## Finding the biaxial strain in the (0001) plane that brings Li6TeO6 (R-3) to a chosen band gap

This search asks which biaxial strain in the (0001) plane gives Li6TeO6 (R-3) a band gap of 3.05 eV, to within 0.01 eV. Each step is a PBEsol calculation in FLEUR MaX-R8.1. Before these calculations, PBE relaxes the crystal structures. Only the settings 0, +1.2, +2.4 and +3.6 % are available for calculation.

Starting at 0 %, we get 3.17 eV.

No setting lies past the first one, and that first run gives a value that is too high. The search therefore turns to the remaining side and tries +1.2 %, which produces 3.11 eV.

Drawing a straight line through the two latest points puts the target near +2.4 %. At +2.4 %, the nearest setting we can use, the value is 3.05 eV.

The value falls inside the tolerance around the target, which ends the search after three runs.